## Determination of the share of P replaced by As that gives GaAlP2 (P-4m2) a specified mean nearest-neighbour distance

Calculations with PBEsol in VASP 6.6.1 are used to find the share of P replaced by As that brings the mean nearest-neighbour distance of GaAlP2 (P-4m2) to 2.3742 Å within 0.0040 Å. Calculations are available only at the following settings: 0, 25, 50, 75 and 100 %.

An initial run is made at 100 % and gives 2.4562 Å. The first run used the setting at one end of the available range, and its result was too high. Only settings on one side therefore remain, and the next run uses 75 %. It gives 2.4041 Å. Drawing a straight line through the two most recent results gives an estimate of about 61 %. At 50 %, the nearest setting available, the value is 2.3882 Å. A linear estimate from the last two runs places the target near 28 %. The run is therefore made at 25 %, the closest available setting, and gives 2.3723 Å. This meets the tolerance, and the search is complete after four runs.